The question is which of 8 films that contain phosphorus has an electron affinity of 3.1 eV, within 0.1 eV. The electron affinity is calculated with revPBE+D3(BJ) in CP2K, one candidate at a time. The calculations start from structures relaxed earlier with PBE. Earlier calculations supply the band gap of the candidates, which the table below collects.

| candidate | crystal structure | film | band gap (eV) |
|---|---|---|---|
| SrCa2BiP(110) | – | 9 Å, Bi at the surface | 0.3 |
| In5AsP4(100) | I-4m2 | 6.4 Å | 0.7 |
| InBP2(11-20) | R3m | 7.4 Å | 0.6 |
| Sr3Ca6BiAs2P3(110) | – | 9 Å, As at the surface | 0.2 |
| Al2AsP(11-20) | R3m | 9.9 Å | 1.0 |
| Al2GaIn2P5(11-20) | R3m | 8.0 Å | 1.5 |
| AlGaInP3(010) | Cm | 8.0 Å | 1.5 |
| Sr3Ca6BiSb2P3(110) | – | 9 Å, Sb at the surface | 0.4 |

Earlier results for films that contain phosphorus show that those with a larger band gap mostly have a larger electron affinity. The choice of candidate follows this rule. First, Al2AsP(11-20) is calculated, giving 4.4 eV. Since the result lies above the target, the next candidate should have a smaller band gap. The choice is Sr3Ca6BiAs2P3(110) (0.2 eV), giving 3.1 eV. This is the crystal in question, and no further candidates need be examined.